The task is to find the share of S replaced by Se at which Sb2S3 (single layer) has a film height of 5.92 Å, to within 0.05 Å. The film height is calculated with MACE-MPA-0+D3(BJ) in MACE. Keep in mind that the crystal can be computed at 0, 33.3, 50, 83.3 and 100 % only.

The first run, at 0 %, gives 4.96 Å. Next comes 50 %, which gives 5.63 Å. It is chosen because the first run, made at the extreme setting, gave a value that was too low, so only settings on the opposite side are left to try. The linear estimate from the last two runs is about 72 %. The closest setting we can use is 83.3 %, and there the result is 5.95 Å. Since this value lies within the tolerance, no further run is needed.

To close, the runs are gathered in one table, kept in the order in which they were made.

| share replaced (%) | height (Å) |
|---|---|
| 0 | 4.96 |
| 50 | 5.63 |
| 83.3 | 5.95 |